Target uniaxial stress of Li4TaNb2BiO12 (R3) and the corresponding strain along [0001] under uniaxial stress

At what strain along [0001] under uniaxial stress does Li4TaNb2BiO12 (R3) have a uniaxial stress of -6.5 GPa, within 0.6 GPa? This is determined by calculation, using r2SCAN+D3(BJ) in the unnamed code. The settings that can be calculated are -3, -1.5, +1.5 and +3 %. Values in between cannot be run.

We began at +3 %, which gives 6.4 GPa. It is known that more stretching needs more tensile stress. As the present value is too high, the next run uses -1.5 %, which returns -3.2 GPa. On a linear estimate the target lies at roughly -3.0 %, so the next run was at -3 %. It gives -6.4 GPa. That is close enough to the target, and the search stops at this point.